The question for Ti3AlC2 (P6_3/mmc) is which biaxial strain in the (0001) plane puts its strain normal to the plane at -0.335 %, allowing 0.070 % either way. We find out with PET-OMat-S calculations in UPET. Only the settings -1.5, -0.75, +0.75 and +1.5 % were available for the calculations.

The search begins at -1.5 %, with a result of 0.667 %. The value so far is too high. Since a crystal that is stretched in a plane usually gets thinner across it, the next setting should lie on the side that corrects this, so we try -0.75 %, which gives 0.333 %.

The straight line through the last two points meets the target at roughly +0.75 %. At +0.75 %, the closest available setting, the result is -0.335 %. The result at +0.75 %, -0.335 %, is close enough to -0.335 %, and the search ends after three runs.